Searching films that contain antimony for a target ionisation energy

Which of 16 films that contain antimony has an ionisation energy of 8.5 eV, within 0.1 eV? We calculate the ionisation energy for one candidate at a time, with r2SCAN in the unnamed plane-wave code. Past calculations have worked out the mean nearest-neighbour distance for each of these crystals. The table below collects them.

```
candidate,crystal structure,film,mean nearest-neighbour distance (Å)
Ga4SbAsP2(11-20),R3m,6.1 Å,2.39
NaCdSb(010),Pnma,11.8 Å,2.96
CaSb2O6(11-20),P-31m,5.3 Å,1.95
GeSnSb2Te5(010),Cm,6.2 Å,2.78
Al5SbAs3P(11-20),R3m,4.0 Å,2.39
In5Sb2P3(100),Imm2,6.5 Å,2.60
AlInSbAs(11-20),P3m1,6.5 Å,2.54
Al2Ga3SbP4(11-20),R3m,5.9 Å,2.37
Sr2MgSb2(100),Cmc2_1,9.5 Å,2.99
Al2GaInSbAs3(010),Cm,4.2 Å,2.45
LaSbO4(010),Pbcn,6.5 Å,2.01
AgSbS(100),Pnma,6.2 Å,2.44
CaMg2Sb2(10-11),P-3m1,17.7 Å,2.88
BSbO4(110),I4_1/amd,8.9 Å,1.59
GaInSbN(11-20),R3m,5.8 Å,2.13
ZnSb(001),Pbca,12.1 Å,2.60
```

For films that contain antimony, earlier results point one way. When the mean nearest-neighbour distance is larger, the ionisation energy is mostly lower. That helps decide which candidate to try.

The first candidate is NaCdSb(010). Its ionisation energy comes out at 4.1 eV.

To bring the value up, we need a smaller mean nearest-neighbour distance. BSbO4(110) has 1.59 Å and gives 8.5 eV.

The result is within the tolerance of the target value. This crystal is the answer.